# Determination of the pressure that gives RuAs2 (Pnnm) a specified lattice parameter b

This memo describes a search for the pressure at which RuAs2 (Pnnm) has a lattice parameter b of 6.1208 Å, with a tolerance of 0.0070 Å. The calculations use r2SCAN in VASP. Only the following settings can be evaluated: 0, 4, 8 and 16 GPa.

The first run, at 0 GPa, gives 6.2031 Å. At this stage the result is too high. It is known that pressure usually shortens the lattice parameters. The search therefore moves to 8 GPa, where the value is 6.1221 Å. With 6.1221 Å at 8 GPa, the result lies within the tolerance, and the search is concluded after two runs.